## Al2In3Sb5 (Imm2): finding the share of In replaced by Ga that gives a chosen formation energy

The aim here is to find the share of In replaced by Ga that gives Al2In3Sb5 (Imm2) a formation energy of −0.129 eV/atom, within 0.001 eV/atom. I ran the calculations with PET-OMat-S in UPET. The settings are limited to 0, 33.3, 66.7 and 100 %, so any run has to use one of them.

I started at 33.3 %, which gave −0.122 eV/atom.
The value is too high, and one run alone does not show the direction. A second run at 66.7 % gave −0.129 eV/atom.
Since this lies within the tolerance, no further runs were needed. The search took two runs in total.